This section identifies a crystal among 10 films with (11-20) faces whose electron affinity equals 0.81 eV within 0.10 eV. Each candidate is calculated in turn with PBEsol in Quantum ESPRESSO. The following table collects the band gap of each candidate as obtained in earlier calculations.

```
candidate          crystal structure   film  band gap (eV)
Sc2Ni2SnTe(11-20)                R3m  4.3 Å          0.234
MgHg2SeS2(11-20)                P3m1  4.2 Å          2.278
Mg2Zn2SeS3(11-20)               P3m1  3.9 Å          2.900
AlBN2(11-20)                    P3m1  7.1 Å          2.454
LaOF(11-20)                     R-3m  6.0 Å          3.409
In2SbP(11-20)                    R3m  4.4 Å          1.458
Mg3ZnO4(11-20)                  R-3m  4.5 Å          0.684
Ba2HF3(11-20)                    R3m  4.4 Å          3.470
GaN(11-20)                      R-3m  6.3 Å          0.615
BaPbS2(11-20)                   R-3m  4.3 Å          2.531
```

The choice of candidates follows a trend seen in earlier results for films with (11-20) faces. In these, a larger band gap usually comes with a smaller electron affinity.

For Sc2Ni2SnTe(11-20), the first candidate, the calculation gives 3.59 eV.

The result lies above the target, which points to LaOF(11-20) with its larger band gap of 3.409 eV. It yields 1.15 eV.

To bring the value down, we move to Ba2HF3(11-20), which has a larger band gap (3.470 eV). Its result is 0.81 eV.

With this result inside the tolerance, the search identifies this crystal and concludes after three runs.